We are looking among 13 crystals of space group P3m1 for one with a minimum direct gap of 0.6 eV, to within 0.1 eV. Each candidate is calculated separately with AM05 in VASP.

From earlier calculations we already know the mean nearest-neighbour distance of every candidate. Here they are:

| candidate | mean nearest-neighbour distance (Å) |
|---|---|
| NaLiSO | 2.0176 |
| Cd3Te2Se | 2.7331 |
| Sc2AlN3 | 1.9919 |
| Al3AsP2 | 2.3843 |
| Zn3Te2Se | 2.5404 |
| In3AsP2 | 2.5636 |
| YAlInN3 | 2.2336 |
| Ga3AsP2 | 2.3695 |
| Ge3TeSeS | 2.6810 |
| YAlBN3 | 1.7878 |
| AlAgS2 | 2.3994 |
| Zn3GeO4 | 1.9927 |
| AgSbSe2 | 2.5996 |

Among crystals of space group P3m1, a larger mean nearest-neighbour distance mostly goes with a smaller minimum direct gap, according to earlier results. This tells us where to look first. The first candidate is Cd3Te2Se. Its minimum direct gap comes out as 0.3 eV. To bring the value up we choose a smaller mean nearest-neighbour distance: AgSbSe2 has 2.5996 Å and gives 0.5 eV. This is close enough to the target of 0.6 eV, and the search ends with this crystal after two runs.